Controlling the mean nearest-neighbour distance of K2TaNbO6 (Pm) through the biaxial strain in the (001) plane

The question addressed here was at which biaxial strain in the (001) plane the mean nearest-neighbour distance of K2TaNbO6 (Pm) would equal 2.0800 Å to within 0.0009 Å. It was answered with r2SCAN calculations in the unnamed plane-wave code. The grid of settings comprised -2.25, -1.5, -0.75 and 0 % only.

The first run, at 0 %, gave 2.0925 Å. The value obtained so far was too high. Since stretching a crystal usually moves its atoms apart, the next run used -0.75 %, which gave 2.0882 Å.

A straight line through the last two runs reached the target at about -2.18 %. The nearest available setting was -2.25 %, which gave 2.0748 Å. According to a linear estimate based on the last two runs, the target lay at about -1.67 %. The next run was therefore made at -1.5 %, giving 2.0795 Å. The value was within the tolerance, and the search was complete after four runs.